Find the biaxial strain in the (0001) plane for which the volume per atom of SiC (wurtzite) equals 10.406 Å³, within 0.030 Å³. The calculations use non-SCC DFTB and run in DFTB+. Only the following settings can be computed: -1.5, -0.75, 0, +0.75 and +1.5 %.

First, a run at +0.75 %. This gives 10.706 Å³. The value so far is too high. We know that stretching a crystal usually gives it more volume. So the next setting is -0.75 %, on the side this points to. It gives 10.413 Å³. That is within the tolerance, and no further run is needed.